Target volume per atom within a set of crystals that contain oxygen

Which of 15 crystals that contain oxygen has a volume per atom of 13.44 Å³, within 0.20 Å³? To answer this, candidates are calculated one after another using LDA in VASP 6.6.1. The candidates, with their previously known mean atomic masses, are these:

| candidate | structure | mean atomic mass (u) |
|---|---|---|
| Ca2TiBiO6 | Fm-3m | 43.3 |
| ZnCdO2 | P-6m2 | 52.4 |
| ScTaPb2O6 | P4/mmm | 73.6 |
| ZrHf2NbO8 | Pmm2 | 55.8 |
| MgZn3O4 | Pm | 35.6 |
| Mg4CdCuO6 | P2/m | 30.8 |
| WMoO5 | I4mm | 51.4 |
| La2LuYO6 | Pm | 63.8 |
| SrCuPbO3 | Imm2 | 67.7 |
| Ta3VO10 | Pm | 53.8 |
| BaNaTi2O6 | P4/mmm | 35.2 |
| TaSO | Pmn2_1 | 76.3 |
| InPb2SbO6 | P4/mmm | 74.7 |
| CaSiO3 | Pnma | 23.2 |
| Hf2NbWO8 | Cmmm | 63.5 |

For crystals that contain oxygen, previous results indicate that the volume per atom is mostly larger where the mean atomic mass is higher, and the search makes use of this.

1. Starting with Ta3VO10 gives a volume per atom of 12.95 Å³.
2. Since the result is below the target, ZrHf2NbO8 is chosen next for its higher mean atomic mass of 55.8 u. Its result is 10.47 Å³.
3. With ZrHf2NbO8 the value drifted away from the target instead of approaching it. This indicates that the mean atomic mass is not the whole story, and the search continues. Since the result is below the target, InPb2SbO6 is chosen next for its higher mean atomic mass of 74.7 u. Its result is 13.42 Å³.

That matches the target of 13.44 Å³ to within tolerance, so this crystal is the one sought, found after three runs.